# Screening crystals of three elements for a target density

One of 12 crystals of three elements is wanted whose density is 17.74 g/cm³ within 0.30 g/cm³. The density comes from PET-OMat-S runs in UPET, one crystal per run.

The table gives the known mean atomic mass of every candidate.

| candidate | structure | mean atomic mass (u) |
|---|---|---|
| Mg7CdO8 | P2/m | 25.7 |
| Ag3AsS4 | Pmn2_1 | 65.8 |
| Al2NiPt | P4/mmm | 76.9 |
| CoPt7Si8 | Pm | 103.1 |
| MnFe2Pt9 | P4/mmm | 160.2 |
| Mg3PH3 | Pm-3m | 15.3 |
| Cd5Se4S | R3m | 91.0 |
| Co4SiGe | P-6m2 | 56.1 |
| ZrTi3O8 | C222 | 30.2 |
| Al4CuAg | Cmmm | 46.6 |
| YCuTe2 | P3m1 | 101.9 |
| Zr2CN | Fmmm | 52.1 |

Among crystals of three elements, a higher mean atomic mass has mostly gone with a higher density in earlier results, and the search uses this. CoPt7Si8 comes first and gives 11.52 g/cm³. The result is below the target. We move to a higher mean atomic mass and take MnFe2Pt9 (160.2 u), which gives 17.75 g/cm³. This is the crystal that was looked for. Total: two runs.